Question: at which share of Si replaced by Sn does the density of SiO2 (Fd-3m) reach 2.79 g/cm³, within 0.04 g/cm³? Calculations with PBEsol in VASP 6.6.1 are used to find out. Runs can be done only at 0, 25, 50, 75 and 100 %.

First run at 0 %: 1.94 g/cm³. With the first run at the end of the range and the result too low, the search can only go one way. 50 % comes next and gives 2.60 g/cm³. The last two runs, joined by a straight line, put the target near 64 %. Next is 75 %, the nearest available, with 2.79 g/cm³. This meets the target of 2.79 g/cm³. Search ends.

Below are the runs, in the order they were done.

| share replaced (%) | density (g/cm³) |
|---|---|
| 0 | 1.94 |
| 50 | 2.60 |
| 75 | 2.79 |